At which biaxial strain in the (001) plane does the minimum direct gap of TaNbAl2O8 (Cm) come to 4.61 eV? The answer is found by calculations with mBJ in VASP. A deviation of up to 0.01 eV is accepted. The calculations start from structures that had already been relaxed with PBE. Only the settings -1.5, -0.75, 0, +0.75 and +1.5 % are available for runs.

The first run is at 0 %. It gives 4.54 eV. The target is higher than this result. A second point is needed to find the direction. At +0.75 %, the value is 4.50 eV. A straight line through the last two runs reaches the target at about −1.31 %. The nearest available setting is −1.5 %. The run at −1.5 % gives 4.61 eV. This meets the tolerance. The workflow ends the search.